For Ga2SbAs (P3m1), the aim is a volume per atom of 28.81 Å³, within 0.30 Å³, and the quantity to be varied is the share of Ga replaced by In. The calculations were carried out at the PET-MAD-S 1.6 level in UPET. Calculations are, however, available only at 0, 25, 50, 75 and 100 %, so the answer must be drawn from these settings alone.

At 75 %, the calculation yields 30.11 Å³. As the value is above the target and the direction is not yet known, a second point is taken at 50 %, giving 28.80 Å³. This falls within the tolerance, and the search concludes after two runs. Interpolation indicates that exactly 28.81 Å³ lies at about 50.2 %.